The aim is to determine the biaxial strain in the (001) plane at which the density of MgAl2O4 (spinel) reaches 3.610 g/cm³ to within 0.008 g/cm³. The question is addressed through calculations with TPSS in VASP. Runs were possible at -4.5, -3, -1.5 and 0 % only, and the discussion below is confined to these settings.

A first run is made at 0 %, yielding 3.514 g/cm³. At -1.5 %, the calculation gives 3.562 g/cm³. This setting was selected because the preceding value was too low and because stretching a crystal usually lowers its density. From the last two runs, a linear estimate gives about -3.0 %. Of the available settings, -3 % lies closest, and it yields 3.615 g/cm³. The deviation from the target is within the tolerance. The search is accordingly complete after three runs.